# Matching a target basal-plane product of resistivity and mean free path within crystals that contain cobalt

Among 10 crystals that contain cobalt, you look for a basal-plane product of resistivity and mean free path of 10.5 ×10⁻¹⁶ Ω m², with a tolerance of 0.4 ×10⁻¹⁶ Ω m². The calculations run one by one in VASP with PBEsol. For each candidate we already know the volume per atom from previous calculations, as the table shows.

| candidate | volume per atom (Å³) |
|---|---|
| CoPd (P-6m2) | 12.7 |
| Al3CoNiIr (P3m1) | 12.3 |
| TiCoCuAg (P4mm) | 13.5 |
| Co2NiIr (P3m1) | 11.6 |
| Al3Co2Ir (P4/mmm) | 12.0 |
| CoCuPdSn (P3m1) | 15.8 |
| FeCo2Ni (I4/mmm) | 10.6 |
| Co2NiPd (P4/mmm) | 11.5 |
| FeCo (WC type) | 9.8 |
| FeCo2Ni (P3m1) | 10.5 |

The choice follows a trend from earlier results for crystals that contain cobalt. Where the volume per atom is larger, the basal-plane product of resistivity and mean free path is mostly larger as well.

For FeCo2Ni (I4/mmm), the first candidate, you obtain 6.5 ×10⁻¹⁶ Ω m².

That is too low, so the next candidate has a larger volume per atom: Co2NiPd, with 11.5 Å³. It gives 5.7 ×10⁻¹⁶ Ω m².

Contrary to the rule, Co2NiPd moves away from the target. So the volume per atom is only part of the picture, and the search goes on. To raise the value, you take Al3CoNiIr, with a larger volume per atom (12.3 Å³), and obtain 10.7 ×10⁻¹⁶ Ω m².

That matches the target of 10.5 ×10⁻¹⁶ Ω m², and the search ends after three runs.